Target: an ionisation energy of 4.85 eV ± 0.06 eV, among 8 films that contain aluminium. Each ionisation energy is calculated individually with PBEsol in VASP.

For each candidate, the band gap is already known from previous calculations:

```
candidate            crystal structure                    film  band gap (eV)
AlGa2Sb2P(11-20)                  P3m1                   8.4 Å            0.7
AlInBAs3(100)                     Imm2                   3.8 Å            0.6
ScAlN2(11-20)                        –  8 Å, Al at the surface            0.6
Al2PN(11-20)                       R3m                  10.3 Å            0.7
AlGaO3(0001)                       R-3                  17.7 Å            3.8
AlIn2P3(010)                      Imm2                  18.2 Å            1.2
Al5Ga3In2N10(11-20)                  –  8 Å, In at the surface            1.4
ScAl2Ga3N6(10-10)                 P31m                  14.5 Å            2.3
```

Earlier results for films that contain aluminium show that those with a larger band gap mostly have a higher ionisation energy. This guides the choice of the next candidate.

First, Al5Ga3In2N10(11-20) is calculated, giving an ionisation energy of 5.27 eV.

Too high. The next candidate, AlGa2Sb2P(11-20), has a smaller band gap of 0.7 eV and gives 4.87 eV.

With this result, the sought crystal is found and the search is complete.